The question for ZrTiS4 (P-3m1) is at which pressure its change in volume per atom reaches −2.5 %, within 0.2 %. We are answering it with rVV10 calculations in VASP 6.6.1. The available settings are 0.5, 1, 1.5 and 2 GPa, and nothing in between can be run.

At 1.5 GPa, the starting point, the result is −3.5 %. This falls short of the target, and a single run gives no direction, so we added a run at 1 GPa. The result is −2.5 %. We are now within the tolerance of the target, so no further runs are needed. In total the search took two runs.